This section searches 9 crystals of two elements for a Fermi velocity of 5.55 ×10⁵ m/s within 0.10 ×10⁵ m/s. Each candidate is calculated in turn with r2SCAN in VASP 6.6.1. We use crystal structures that were relaxed beforehand with r2SCAN+rVV10.

For all candidates, the mean atomic mass is known in advance, as the following table shows.

\begin{tabular}{lr}
\hline
candidate & mean atomic mass (u) \\
\hline
VTe2 (CdI2 type) & 102 \\
MoS2 (R-3m) & 53 \\
AuO2 (R-3m) & 76 \\
AuO2 (Fmmm) & 76 \\
HgS (rock salt) & 116 \\
PtTe2 (CdI2 type) & 150 \\
NiSe (P4/nmm) & 69 \\
CuSe (P4/nmm) & 71 \\
PtTe (R-3m) & 161 \\
\hline
\end{tabular}

Among crystals of two elements, a higher mean atomic mass mostly goes with a higher Fermi velocity, according to earlier results. The search uses this to pick the next candidate.

We calculate AuO2 (Fmmm) first and obtain 2.52 ×10⁵ m/s.

To bring the result up, we take a crystal with a higher mean atomic mass, namely PtTe2 at 150 u. Its result is 5.51 ×10⁵ m/s.

The calculation for PtTe2 gives 5.51 ×10⁵ m/s, which meets the target. The search takes two runs.